At which strain along [010] under uniaxial stress does the volume per atom of Ge3SnO8 (Immm) come to 10.14 Å³, within 0.01 Å³? Runs with PBEsol in GPAW 26.7.0 were made to find out. Runs were possible only at the following settings: -0.8, 0, +0.8 and +1.6 %.

At +1.6 %, the first run gave 10.27 Å³.

So far the value had been too high. It is known that stretching a crystal usually gives it more volume. On that basis 0 % was chosen next, and it gave 10.14 Å³. The value lay within the tolerance, which ended the search.